## Which thickness of a film with (11-20) faces gives CdZnS2 (R3m) the minimum direct gap we want?

For CdZnS2 (R3m), the aim is a minimum direct gap of 2.02 eV, within 0.03 eV. The question is what thickness of a film with (11-20) faces gets there, and LDA calculations in CP2K 2026.2 answer it. The calculations can only be run at a fixed set of settings: 3.9, 5.9, 7.9 and 9.8 Å.

Starting at 9.8 Å, the calculation gives 1.85 eV.

A shortfall at the very edge of the range tells us where not to look. The search therefore continues on the one remaining side with 7.9 Å, which returns 2.00 eV. That meets the target within the tolerance, so no further runs are needed.